Biaxial strain in the (010) plane as a control on the volume per atom of SiO2 (C222_1)

The target is a volume per atom of 15.49 Å³ for SiO2 (C222_1), within 0.03 Å³. We calculate with PBEsol in Quantum ESPRESSO 7.5 to locate the biaxial strain in the (010) plane that gives it. Runs are available at 0, +0.8, +1.6 and +2.4 % and at no other setting.

We start at 0 % and obtain 15.26 Å³. It is known that stretching a crystal usually gives it more volume. As the present result is too low, the search continues with +1.6 % and finds 15.69 Å³. The last two runs define a straight line that hits the target at about +0.86 %. We calculate at the nearest available setting, +0.8 %, which gives 15.47 Å³. The value is close enough to the target, so the search concludes after three runs.